Search for a target maximum zone-centre phonon frequency without LO shift among crystals of space group P-4m2

The search looks among 13 crystals of space group P-4m2 for one with a maximum zone-centre phonon frequency without LO shift of 164 cm⁻¹, within 20 cm⁻¹. Candidates are calculated one by one with PET-OMAD-S in UPET 0.3.1.

The candidates and their known mean atomic masses are:

| candidate | mean atomic mass (u) |
|---|---|
| ZnHg3Te4 | 147 |
| Al4AsP3 | 34 |
| HfSiGe2 | 88 |
| MgHg3O4 | 86 |
| Ga4AsP3 | 56 |
| Mg3HgS4 | 50 |
| In4AsP3 | 78 |
| HfSiC2 | 58 |
| InB3P4 | 34 |
| GeSn4C3 | 73 |
| Ga3InTl2P6 | 77 |
| WSiC2 | 59 |
| Be4Te3Se | 62 |

The choice among crystals of space group P-4m2 is guided by earlier results. Within crystals of space group P-4m2, a higher mean atomic mass mostly comes with a lower maximum zone-centre phonon frequency without LO shift.

The first candidate is Al4AsP3, with a maximum zone-centre phonon frequency without LO shift of 453 cm⁻¹. With the value too high, the next candidate is Ga3InTl2P6, with a higher mean atomic mass (77 u). It yields 341 cm⁻¹. A linear estimate from the last two results gives a mean atomic mass of about 145 u. Of the remaining candidates, ZnHg3Te4 (147 u) is closest. It yields 172 cm⁻¹. The crystal matches the target of 164 cm⁻¹. The search ends after three runs.